Our goal is a formation energy of -0.4760 eV/atom, within 0.1000 eV/atom, and the candidates are 13 crystals that contain sodium. Each is calculated separately with HSE06 using VASP 6.6.1. From earlier calculations, we know the volume per atom of each candidate. The values are collected in the table below.

```
candidate,volume per atom (Å³)
Na2ZnSnSe3S (Cm),25.53
NaGaS2 (I-42d),23.07
CsNa2As (Heusler),28.79
NaBeBi (P6_3/mmc),24.70
CsNa2Sb (Heusler),32.83
KNaNb2O6 (P4/mmm),12.37
NaScS2 (R-3m),20.14
Na2InH4BrO4 (P4/nmm),13.90
KNaNb2O6 (Pmma),12.37
CsNa2P (Heusler),27.15
Na4PC4N3 (Fmm2),18.46
Na4InBH8Cl2O8 (P-4m2),11.91
Na2CdSnSe3S (Cm),29.74
```

Among crystals that contain sodium, a larger volume per atom has mostly gone together with a higher formation energy in earlier results, and the search uses this to decide which candidate to try. The first candidate is Na4InBH8Cl2O8, and its formation energy comes out as -1.5359 eV/atom. That result is too low, so a crystal with a larger volume per atom comes next: NaScS2, whose volume per atom is 20.14 Å³. It gives -1.9368 eV/atom. The calculation for NaScS2 goes against the rule of thumb, since the result moved away from the target. Other factors besides the volume per atom matter, but we continue the search. Since the value lies below the target, we turn to a crystal with a larger volume per atom, namely Na2CdSnSe3S with 29.74 Å³, and obtain -0.8354 eV/atom. Being below the target, the result points toward a larger volume per atom, so we calculate CsNa2Sb (32.83 Å³) and find -0.4317 eV/atom. This crystal is therefore the one the search was looking for.